### Finding the pressure that gives LiScS2 (R-3m) a chosen effective electron mass

Our goal: tune the pressure until the effective electron mass of LiScS2 (R-3m) comes to 0.423 mₑ, to within 0.005 mₑ. Each run is a PBEsol calculation done in GPAW. Keep in mind that runs are possible only at 0, 2, 4 and 8 GPa, and at no other setting.

Starting at 0 GPa, we get 0.527 mₑ. Since the first run sat at one end of the range and its value was already too high, there is only one direction left to go. So we move to 4 GPa, which gives 0.466 mₑ. Putting a straight line through the last two results puts the target at roughly 6.8 GPa. The closest setting is 8 GPa, and there we get 0.423 mₑ. This result is close enough to the target of 0.423 mₑ, which ends the search.